# Finding a crystal with a given elastic constant C12 among crystals that contain tellurium

The question here is which of 11 crystals that contain tellurium has an elastic constant C12 of 14.66 GPa, within 0.90 GPa. The elastic constant C12 is calculated with r2SCAN in GPAW 26.7.0, one candidate at a time. The formation energy of each candidate is known from earlier calculations and is listed below.

| candidate | formation energy (eV/atom) |
|---|---|
| LiAlCd2Te4 (I-42m) | -0.71 |
| NaAlTe2 (I-42d) | -0.84 |
| ZnCd3Te4 (P-43m) | -0.56 |
| AlCd2CuTe4 (I-42m) | -0.49 |
| TlCuTe2 (P-4m2) | -0.19 |
| HgCdTe2 (P3m1) | -0.39 |
| CsKMgTe2 (P-4m2) | -0.90 |
| AlAuTe2 (I-42d) | -0.36 |
| Ga2TeSe2 (I4_1md) | -0.63 |
| MgCdHgTe3 (P3m1) | -0.61 |
| CdTe (zinc blende) | -0.56 |

The choice is guided by what earlier results show for crystals that contain tellurium: where the formation energy is higher, the elastic constant C12 is mostly higher as well.

Starting with ZnCd3Te4, we obtain 35.81 GPa.

The value is too high, which points to a lower formation energy. The next choice, CsKMgTe2 at -0.90 eV/atom, yields 14.66 GPa.

The search therefore ends with this crystal.